### The formation energy of crystals that contain hafnium: finding a match to a target

With PBEsol in VASP, the formation energy of 9 crystals that contain hafnium is calculated in turn to find one within 0.08 eV/atom of −2.69 eV/atom. For each candidate, the mean nearest-neighbour distance is known from earlier calculations:

| candidate | mean nearest-neighbour distance (Å) |
|---|---|
| HfNiIrSi2 (Cccm) | 2.3936 |
| Hf2VRuO8 (Cmm2) | 1.9411 |
| Hf2Mo2CN3 (R-3m) | 2.1926 |
| HfZn3 (Cu3Au type) | 2.8100 |
| HfVN2 (P-6) | 2.0269 |
| ZrHf2IrSi4 (Pm) | 2.5483 |
| HfTiV2O8 (P1) | 1.8758 |
| HfSiS4 (I4_1/amd) | 2.2027 |
| Hf3TaC4 (Pm-3m) | 2.2789 |

In earlier results for crystals that contain hafnium, mean nearest-neighbour distance and formation energy mostly rise together, a larger mean nearest-neighbour distance coming with a higher formation energy. The next candidate is chosen accordingly.

1. For HfTiV2O8, the first candidate, the formation energy is −2.88 eV/atom.
2. That is too low, so a crystal with a larger mean nearest-neighbour distance comes next: Hf2VRuO8, with 1.9411 Å. It gives −2.65 eV/atom.

Being close enough to −2.69 eV/atom, this crystal ends the search.